Among 14 crystals of space group I4_1/amd, the one with a formation energy of -2.507 eV/atom is to be found, to within 0.100 eV/atom. The candidates are calculated one at a time in Quantum ESPRESSO with PBE. For each candidate, the mean nearest-neighbour distance has been calculated before. The values are as follows.

```
candidate  mean nearest-neighbour distance (Å)
ZrTiO4                                    1.86
LaSi2                                     2.62
NaReS4                                    2.28
ZrHfN2                                    2.26
YInN2                                     2.32
VO2                                       1.92
LiFeF4                                    1.87
BaLi4N2                                   2.11
Al2Mo                                     2.64
In2CdGe2                                  2.89
SrCu2O2                                   1.97
YScN2                                     2.29
LiCrF4                                    1.88
TlReS4                                    2.36
```

The choice of candidates can be guided by earlier results for crystals of space group I4_1/amd. In those, the formation energy was mostly higher when the mean nearest-neighbour distance was larger. To begin with, the formation energy of VO2 is calculated. It is -2.327 eV/atom. This result is too high, so a crystal with a smaller mean nearest-neighbour distance is chosen next: ZrTiO4, whose mean nearest-neighbour distance is 1.86 Å. It gives -3.173 eV/atom. The value is too low. The next candidate is therefore LiCrF4, whose mean nearest-neighbour distance of 1.88 Å is larger, and -2.572 eV/atom is found for it. The target, -2.507 eV/atom, is met within the tolerance, so the search ends with this crystal after three runs.